# Search among crystals that contain sulfur for a given longitudinal speed of sound

Goal: among 10 crystals that contain sulfur, find one with a longitudinal speed of sound of 5.3 km/s within 0.1 km/s. The longitudinal speed of sound is computed with PBEsol in GPAW for one candidate after another. Known values of the mean atomic mass for all candidates:

\begin{tabular}{lr}
\hline
candidate & mean atomic mass (u) \\
\hline
Ga2SiS (I-42d) & 49.90 \\
CdHg2Te2S (P3m1) & 133.47 \\
MgSn3S4 (Pm-3m) & 63.58 \\
ZnHgS2 (P6\_3mc) & 82.52 \\
BaAg2S2 (P-3m1) & 83.44 \\
TaNbCS (Imm2) & 79.48 \\
Ca2MgS3 (P-3m1) & 33.44 \\
CdSn3S4 (Pm-3m) & 74.60 \\
CdS (wurtzite) & 72.23 \\
Ga2GeS (I-42d) & 61.03 \\
\hline
\end{tabular}

Earlier results for crystals that contain sulfur show that those with a higher mean atomic mass mostly have a lower longitudinal speed of sound. This relation guides the choice among the candidates.

The first candidate is BaAg2S2, with a longitudinal speed of sound of 3.8 km/s. Since the result is below the target, I picked a crystal with a lower mean atomic mass: Ga2GeS, at 61.03 u. It gives 4.9 km/s. The straight line through the last two results meets the target near a mean atomic mass of 52.88 u, so I ran Ga2SiS, whose mean atomic mass of 49.90 u is the closest left. It gives 5.5 km/s. Result: no match. Based on the results so far and the search rule, the crystal I am looking for should have a mean atomic mass between 49.90 u and 61.03 u, but none of the untried candidates falls in that range. The closest was Ga2SiS, at 5.5 km/s. Total effort: three runs.